The task is to identify, among 9 films that contain indium, one with an ionisation energy of 6.05 eV within 0.04 eV. Calculations with PBE+D3(BJ) in VASP 6.6.1 are carried out for one candidate at a time. Prior to these calculations, the crystal structures had been relaxed with PBE.

For each candidate, the band gap has been determined in earlier calculations. These values are as follows.

```
candidate          crystal structure                     film  band gap (eV)
InBP2(11-20)                    P3m1                    3.7 Å            0.9
AlIn2SbAs2(11-20)               P3m1                    6.6 Å            0.5
ZnAlInO4(11-20)                  R3m                    8.2 Å            1.6
Al2InP2N(010)                      –   12 Å, N at the surface            0.5
Al2InP3(010)                       –   12 Å, P at the surface            1.1
InN(11-20)                  wurtzite                    7.2 Å            0.5
AlInO3(001)                     C2/m                   11.7 Å            0.9
LiInO2(001)                 I4_1/amd                    4.8 Å            0.6
Al2InAsP2(010)                     –  12 Å, As at the surface            1.0
```

Within films that contain indium, earlier results suggest that the ionisation energy is mostly higher where the band gap is larger. The candidates are chosen with this in mind.

The search started from Al2InP2N(010), for which the calculated ionisation energy is 4.81 eV. The result lies below the target. Accordingly, ZnAlInO4(11-20) was selected, whose band gap of 1.6 eV is larger. Its calculation yielded 6.05 eV. This crystal meets the requirement, and the search is accordingly closed.